The biaxial strain in the (100) plane at which the minimum direct gap of YScInN3 (I4mm) reaches 0.97 eV, within 0.01 eV, is determined from calculations with SCAN in VASP. The settings accessible to the calculations are restricted to -3, -2, -1 and 0 %.

The first calculation, at 0 %, gives 1.09 eV.
A value that was too high was obtained at the extreme setting used first, so that only one side of the range was left to be searched. The calculation with −1 % gave 1.03 eV.
The straight line through the two latest values crosses the target at roughly −2.0 %. Accordingly, −2 % is chosen as the nearest available setting, and 0.97 eV is obtained.
This is within the tolerance of the target, 0.97 eV, and the search was ended after three runs.